# Finding the pressure that gives GeSiC2 (P-6m2) a chosen lattice parameter c

The aim is a lattice parameter c of 6.5434 Å for GeSiC2 (P-6m2), within 0.0500 Å, and the setting to vary is the pressure. Each run is a rev-vdW-DF2 calculation in Quantum ESPRESSO 7.5. I can only run the calculation at 0, 2, 4, 6 and 8 GPa, so I will restrict the search to these settings.

I begin at 0 GPa, which gives 6.9217 Å.
The current result is too high. I use the fact that pressure usually shortens the lattice parameters, so 4 GPa is the natural next step. It gives 6.3093 Å.
Drawing a straight line through the last two results, I expect the target near 2.5 GPa. I take the closest available setting, 2 GPa, and get 6.5505 Å.
This is near enough to 6.5434 Å, and the search is finished.

Here I summarise all of the runs above, keeping the order in which I made them.

| pressure (GPa) | c (Å) |
|---|---|
| 0 | 6.9217 |
| 4 | 6.3093 |
| 2 | 6.5505 |